We asked at which share of Sr replaced by Ba the density of Sr4CaO5 (I4/m) reaches 5.427 g/cm³, to within 0.040 g/cm³, and answered this with r2SCAN calculations in the unnamed code. Only the settings 0, 25, 50, 75 and 100 % are accessible in these calculations.

Starting at 25 %, we obtain 4.983 g/cm³. This falls short of the target. A second run, at 50 %, is needed to see which way the value moves, and it gives 5.212 g/cm³.

The linear estimate based on the last two runs is about 73 %. At 75 %, the nearest setting available, the result is 5.425 g/cm³. That result lies within the tolerance, so the search stops after three runs.